## Crystals of 5 elements: screening for a target Young's modulus

Among 15 crystals of 5 elements, we look for a Young's modulus of 147 GPa within 7 GPa, running PET-OMAD-S calculations in UPET 0.3.1 for one candidate at a time.

The following table collects the mean nearest-neighbour distance of the candidates from earlier calculations.

```
candidate            mean nearest-neighbour distance (Å)
AlGaIn4AsP5 (Cm)                                    2.47
TaNbSbPS2 (Cm)                                      2.48
Al2In3AsPN3 (Pm)                                    2.12
Ga3In3SbAs2P3 (Cm)                                  2.47
Sc2AlGaB2N6 (Cm)                                    1.73
ZrHfTi2Si2Ge2 (Pm)                                  2.56
Li2YSbTe3Se (Pm)                                    2.80
Al2B4Sb2AsP3 (Cm)                                   2.11
AlGaIn4Sb2P4 (Cm)                                   2.47
Al2In2SbAsP2 (Pm)                                   2.48
TiRuMo2CN (Pmm2)                                    2.05
Cd4Hg4Te3Se4S (R3m)                                 2.64
CuAgHgSiSe4 (I-4)                                   2.40
MgHgSnSe2S2 (C2)                                    2.48
Li2YSbTe2Se2 (P2/m)                                 2.85
```

The choice follows a trend from earlier results for crystals of 5 elements: where the mean nearest-neighbour distance is larger, the Young's modulus is mostly lower. The search begins with TiRuMo2CN. Its Young's modulus is 305 GPa. Too high. We therefore turn to Cd4Hg4Te3Se4S, whose mean nearest-neighbour distance is larger at 2.64 Å, and obtain 34 GPa. A linear estimate from the last two results suggests a mean nearest-neighbour distance of roughly 2.39 Å. The closest remaining candidate is CuAgHgSiSe4, with 2.40 Å, whose calculation yielded 53 GPa. The result is too low, so we move to a crystal with a smaller mean nearest-neighbour distance: Al2B4Sb2AsP3, with 2.11 Å. It gives 150 GPa. The result identifies this crystal as the one sought, which completes the search.